The question addressed by these PBEsol calculations in VASP 6.6.1 is at which share of Hg replaced by Cd the density of HgTe (wurtzite) equals 7.9 g/cm³, within a tolerance of 0.1 g/cm³. Only the settings 0, 16.7, 66.7, 83.3 and 100 % were available for the runs.

The first run, at 66.7 %, gives 6.5 g/cm³. To learn which way the value moves, a second run is made at 100 %, since the result so far is too low. This run gives 5.8 g/cm³.

According to a straight line through the previous two runs, the target lies at about 0 %. At 0 %, the setting closest to this, the calculation gives 7.9 g/cm³. The value is close enough to the target, and the search ends after three runs.